This workflow searches for the thickness of a film with (110) faces that brings the band gap of AlAs (zinc blende) to 1.108 eV (tolerance 0.030 eV). Each run is an MS2 calculation in VASP. The geometries used here were obtained from an earlier relaxation with PBEsol. Only the settings 6, 10, 14.1 and 18.1 Å are available for runs in this workflow.

Starting at 10 Å gives a value of 1.042 eV. Too low. A single run cannot indicate the direction of change, so we try 14.1 Å next, which gives 1.125 eV. The result is close enough to 1.108 eV, and the search stops here after two runs.